Of 10 crystals that contain aluminium, the one whose band gap equals 4.886 eV to within 0.200 eV is to be identified. Calculations are done singly, with revTPSS using VASP. The geometries were not relaxed in these calculations but taken from an earlier relaxation with PBEsol. The mean atomic mass is already known for every candidate and is listed below.

```json
[
  {"candidate": "Al5PtW2", "structure": "P4/mmm", "mean atomic mass (u)": 87.21},
  {"candidate": "Al4Co", "structure": "I4/m", "mean atomic mass (u)": 33.37},
  {"candidate": "AlGaIn4Sb6", "structure": "P3m1", "mean atomic mass (u)": 107.21},
  {"candidate": "Y3AlGa4N8", "structure": "C222", "mean atomic mass (u)": 42.79},
  {"candidate": "AlN", "structure": "wurtzite", "mean atomic mass (u)": 20.49},
  {"candidate": "LiAlO2", "structure": "P4_12_12", "mean atomic mass (u)": 16.48},
  {"candidate": "AlB2PN2", "structure": "P3m1", "mean atomic mass (u)": 17.93},
  {"candidate": "SrHfAl2O6", "structure": "P4/mmm", "mean atomic mass (u)": 41.61},
  {"candidate": "AlB3N4", "structure": "P-43m", "mean atomic mass (u)": 14.43},
  {"candidate": "Al3SbAs2", "structure": "Imm2", "mean atomic mass (u)": 58.76}
]
```

Earlier results for crystals that contain aluminium show that those with a higher mean atomic mass mostly have a smaller band gap. This trend guides the choice of candidates here.

The first calculation, for Y3AlGa4N8, yielded 1.829 eV. The result falls short of the target. The next candidate is therefore LiAlO2, whose mean atomic mass is lower at 16.48 u. Its result was 4.773 eV. This identifies the crystal in question, and no further candidates were examined.